The task: among 8 crystals that contain manganese, find one with a band gap of 1.78 eV, within 0.10 eV. Each candidate takes a HISS calculation in the unnamed plane-wave code, run one after another. The table below lists the volume per atom of every candidate, taken from earlier calculations.

| candidate | volume per atom (Å³) |
|---|---|
| Mn3Cd2Re3Ge4 (Cmmm) | 18.0 |
| MnN (zinc blende) | 9.7 |
| HfMnIrGe (F-43m) | 14.5 |
| MnAlCu2 (Heusler) | 13.7 |
| KLiMnCl6 (P312) | 26.5 |
| MnCd2Re5Ge4 (Cmmm) | 17.8 |
| KNaMnCl6 (P312) | 28.9 |
| MnRu5Sn6 (C2/m) | 19.5 |

Among crystals that contain manganese, a larger volume per atom mostly goes with a larger band gap, according to earlier results. This helps us choose.

The calculation for KNaMnCl6, the first candidate, gives 2.86 eV.

Since the value is too high, the next candidate has a smaller volume per atom: MnRu5Sn6 with 19.5 Å³, giving 0.00 eV.

A straight line through the last two results puts the target at a volume per atom of about 25.4 Å³. Of the crystals left, KLiMnCl6 (26.5 Å³) comes nearest, and it gives 2.76 eV.

The search ends here without a match. From the results so far and the search rule, the crystal we want should have a volume per atom between 19.5 Å³ and 26.5 Å³, but none of the untried candidates falls in that range. The closest result was that of KLiMnCl6, at 2.76 eV.